Runs with PBEsol in GPAW search for the pressure that brings the volume per atom of NaAu2 (cubic Laves) to 19.54 Å³, within 0.09 Å³. Runs are possible only at 0, 2.5, 5, 7.5 and 10 GPa.

Starting at 0 GPa yields 20.08 Å³. The value so far is too high. Since pressure lowers the volume per atom, the next setting is 2.5 GPa. It gives 19.56 Å³. This lies within the tolerance. Done in two runs.